## Finding the pressure that gives TiRu (CsCl type) a chosen Poisson's ratio

We seek the pressure at which TiRu (CsCl type) has a Poisson's ratio of 0.2888, to within 0.0004, and we use PBEsol in Quantum ESPRESSO 7.5 to find it. Our calculations admit no settings other than 0, 3, 6 and 9 GPa.

The search opens with a run at 0 GPa. It yields 0.2860.

An extreme setting starts the search, and its result falls short of the target. This leaves candidates on one side only. Among them, 3 GPa comes next and gives 0.2890.

The result is close enough to the target of 0.2888, so no further run is needed.

Interpolating between the runs, we expect exactly 0.2888 at about 2.80 GPa.